Find the pressure for which the minimum optical phonon frequency of Cl (Cmce) is 66.2 cm⁻¹, to within 2.0 cm⁻¹. The minimum optical phonon frequency comes from HSE06+D3 calculations in VASP. The available settings are 0, 1.5, 3 and 6 GPa. There are no runs at any other setting.

At 3 GPa, the result is 51.9 cm⁻¹. That is too low, and one run does not tell us which way to go. So a second run at 0 GPa: it gives 27.5 cm⁻¹. Draw a straight line through the last two points: it hits the target near 4.8 GPa. We take 6 GPa, the closest setting, and get 65.1 cm⁻¹. That is within the tolerance, so the search stops here.